Searching crystals of three elements for a chosen transverse speed of sound

Which of 10 crystals of three elements has a transverse speed of sound of 3.83 km/s, within 0.05 km/s? We calculate the transverse speed of sound one candidate at a time with HSE12s in the unnamed plane-wave code. Earlier calculations supply the mean nearest-neighbour distance for all candidates. We list them in the table below.

| candidate | structure | mean nearest-neighbour distance (Å) |
|---|---|---|
| Al2NiCu | Heusler | 2.523 |
| LaZnSi | P6_3/mmc | 2.725 |
| LiCo2Si | Heusler | 2.322 |
| Ti2Pb2O5 | P4/mmm | 2.120 |
| SrIrAs | P6_3/mmc | 2.707 |
| Al2NiAg | Heusler | 2.622 |
| YAgS2 | P-42_1m | 2.637 |
| Sr2Ti2O5 | P4/mmm | 2.110 |
| Al3NiAg2 | P4/mmm | 2.653 |
| ScAgS2 | P-42_1m | 2.555 |

Among crystals of three elements, a larger mean nearest-neighbour distance mostly goes with a lower transverse speed of sound, according to earlier results. This guides our choice of candidates. The search begins with SrIrAs and obtains 2.05 km/s. The result falls short of the target. Next comes Ti2Pb2O5, whose mean nearest-neighbour distance is smaller at 2.120 Å, and it yields 2.49 km/s. We need a smaller mean nearest-neighbour distance and take Sr2Ti2O5, with 2.110 Å. It returns 3.81 km/s. This meets the target 3.83 km/s, so this crystal is the one we look for. The search ends after three runs.